## Searching crystals that contain aluminium for one with the wanted transverse speed of sound

To find a crystal with a transverse speed of sound of 5.066 km/s (within 0.100 km/s) among 11 crystals that contain aluminium, I ran MACE-MPA-0 calculations in MACE, one candidate after another. The table below gives the volume per atom for each candidate, taken from earlier calculations.

| candidate | structure | volume per atom (Å³) |
|---|---|---|
| CrAlMoC | P6_3mc | 12.157 |
| AlInAg2Te4 | I-4 | 33.336 |
| NbAl5Rh4 | P4/mmm | 14.131 |
| MgAl2Ga | I-4m2 | 17.859 |
| AlInSbN | R3m | 22.025 |
| Sc3AlGaN5 | R3m | 10.516 |
| VMn3Al2B4 | Cm | 9.342 |
| Al6Cu5Rh | Pmmm | 13.214 |
| MnAl5Co2Ni2 | P4/mmm | 12.050 |
| SrAl2 | cubic Laves | 23.589 |
| Al5As4P | Cm | 22.811 |

I chose candidates with one trend in mind: in earlier results for crystals that contain aluminium, those with a larger volume per atom tend to have a lower transverse speed of sound.

First up was NbAl5Rh4, at 3.491 km/s. That is too low, so the next candidate had a smaller volume per atom: VMn3Al2B4, at 9.342 Å³. It gave 5.048 km/s. So this is the crystal in question, and the search ended after two runs.